This part of the report searches 10 crystals of four elements for one with a band gap of 2.638 eV, within 0.200 eV, and the band gap of each candidate is calculated in turn with HSE06@PBE in GPAW 26.7.0. The crystal structures used here had already been relaxed with PBE before these calculations were carried out.

Since the mean atomic mass is already available for every candidate, it is given in the following table.

<table>
<tr><th>candidate</th><th>structure</th><th>mean atomic mass (u)</th></tr>
<tr><td>BaSrTeO</td><td>P4/mmm</td><td>92</td></tr>
<tr><td>BaCaZr2O6</td><td>Cmmm</td><td>46</td></tr>
<tr><td>Y2TaSbO8</td><td>P2</td><td>51</td></tr>
<tr><td>Cd2Pb8Te5S5</td><td>Cm</td><td>134</td></tr>
<tr><td>GaTlTeSe</td><td>C2</td><td>120</td></tr>
<tr><td>CsRbLi4Cl6</td><td>C2/m</td><td>38</td></tr>
<tr><td>Y2InBN4</td><td>Cm</td><td>45</td></tr>
<tr><td>MgZn6CdO8</td><td>Cm</td><td>41</td></tr>
<tr><td>Ba2LuNbO6</td><td>Fm-3m</td><td>64</td></tr>
<tr><td>RbKMg2F6</td><td>Fm-3m</td><td>29</td></tr>
</table>

For crystals of four elements, earlier results indicate that a higher mean atomic mass usually goes together with a smaller band gap. This helped in deciding which candidate to try.

Starting with BaCaZr2O6, the band gap comes out as 4.979 eV. As this is too high, a crystal with a higher mean atomic mass was needed, so Ba2LuNbO6 (mean atomic mass of 64 u) came next and gave 4.831 eV. Because the last result is too high, BaSrTeO was taken next, as its mean atomic mass of 92 u is higher, and the calculation gives 2.727 eV. This meets the target of 2.638 eV within the tolerance, so the search ends with this crystal after three runs.